Screening single layers that contain tellurium for a target effective electron mass

Our task is to find, among 8 single layers that contain tellurium, a crystal whose effective electron mass is 0.112 mₑ, within 0.009 mₑ. Each candidate is calculated in turn with GLLB-SC, using GPAW 26.7.0. We did not relax the structures with the same method: that step had already been done with r2SCAN. Earlier calculations give the following values of minimum direct gap for the candidates.

```
candidate	minimum direct gap (eV)
BaSb2Te4	1.880
Al4TeSeS2	2.625
Ga4TeSe2S	2.408
BaBi2Te4	2.319
In4TeSe2S	2.312
GeBiSbTe4	1.547
ZnSnTe2	2.028
GeSnBi4Te8	0.696
```

To choose the next candidate, we use a trend seen in earlier results for single layers that contain tellurium: where the minimum direct gap is larger, the effective electron mass is mostly larger as well.

Starting with In4TeSe2S, we obtain 0.222 mₑ. Since we are above the target, we choose a crystal with a smaller minimum direct gap. BaSb2Te4, at 1.880 eV, gives 0.136 mₑ. A straight line through the last two results puts the target at a minimum direct gap of about 1.759 eV. Among the crystals left, GeBiSbTe4 comes nearest, with 1.547 eV, and it gives 0.117 mₑ. The search is finished, since this crystal comes close enough to 0.112 mₑ. It took three runs.